# Finding the strain along [001] under uniaxial stress that gives Si2GeSnO8 (P1) a chosen volume per atom

In this part I wanted to find out at which strain along [001] under uniaxial stress the volume per atom of Si2GeSnO8 (P1) reaches 18.57 Å³, within 0.01 Å³. To answer this I ran calculations with PBE in VASP 6.6.1. The settings available to me were -0.75, 0, +0.75 and +1.5 %, and no others.

For a starting point I chose 0 %. This gave 18.39 Å³. Because stretching a crystal usually gives it more volume, and my value was too low, I tried +0.75 % next and obtained 18.49 Å³. The straight line through the two most recent points meets the target at about +1.35 %, so I chose +1.5 % as the nearest possible setting. This gave 18.58 Å³. Since this lies within the tolerance, I took it as the final result and stopped.